Among 11 crystals that contain iridium, which has a density of 9.17 g/cm³, within 0.50 g/cm³? We calculate the density for one candidate after another with PBE in VASP 6.6.1. The table lists the known mean atomic mass of every candidate.

```
candidate    structure  mean atomic mass (u)
Fe2PdIr         P4/mmm                 102.6
FePtIr6         P4/mmm                 175.5
MgZrIr6Si4      P6/mmm                 115.1
PdIr             P-3m1                 149.3
NiIrSi2         Pmn2_1                  76.8
NiIrW2            Pmmm                 154.6
IrRuSi4         P4/mmm                  67.6
Ni3IrSi8          R-3m                  49.4
IrMo3             Pmm2                 120.0
PdIr3       Cu3Au type                 170.8
Li2IrReO6          R-3                  48.8
```

Among crystals that contain iridium, a higher mean atomic mass mostly goes with a higher density, according to earlier results. The search uses this rule. We begin with Fe2PdIr and obtain 12.55 g/cm³. The value exceeds the target, so the choice moves to a lower mean atomic mass. NiIrSi2 (76.8 u) gives 9.42 g/cm³. The result for NiIrSi2, 9.42 g/cm³, satisfies the condition. The search ends after two runs.